A formation energy of -1.51 eV/atom, to within 0.03 eV/atom, is sought among 11 crystals that contain bromine. One candidate at a time is calculated with PBE+D3(BJ) in ABINIT 10.8.3.

Values of the mean nearest-neighbour distance are available for all candidates from earlier calculations. They are set out in the following table.

```
candidate,mean nearest-neighbour distance (Å)
MgB2Br8 (P-3m1),2.078
Bi2BrClO2 (Imma),2.600
Cs2BrCl (Heusler),3.666
Sb2IBrO2 (P4mm),2.587
Bi4Br3ClO4 (I4mm),2.612
Mg4I7Br (P3m1),2.846
Mg4I3Br5 (Cm),2.737
Bi2IBrO2 (P4mm),2.658
In2IBrO2 (P4mm),2.536
K2CaH2Br2 (P4/mmm),2.688
P5Br2 (R-3m),2.483
```

Among crystals that contain bromine, those with a larger mean nearest-neighbour distance have mostly been found to have a lower formation energy. The choice is guided accordingly.

The first candidate is MgB2Br8, and its formation energy comes out as -0.76 eV/atom. Since the result is too high, a larger mean nearest-neighbour distance is required. The candidate Bi4Br3ClO4 (2.612 Å) gives -1.29 eV/atom. A straight line through the last two results puts the target at a mean nearest-neighbour distance of about 2.834 Å. Of the remaining candidates, Mg4I7Br comes nearest (2.846 Å) and gives -1.43 eV/atom. As the value lies above the target, Cs2BrCl is selected, having a larger mean nearest-neighbour distance of 3.666 Å. It gives -2.05 eV/atom. On the basis of the results obtained and the rule by which the search was guided, the wanted crystal is expected to have a mean nearest-neighbour distance between 2.846 Å and 3.666 Å. No untried candidate falls within this range, and the search is therefore closed without a match. The closest result, -1.43 eV/atom, was obtained for Mg4I7Br.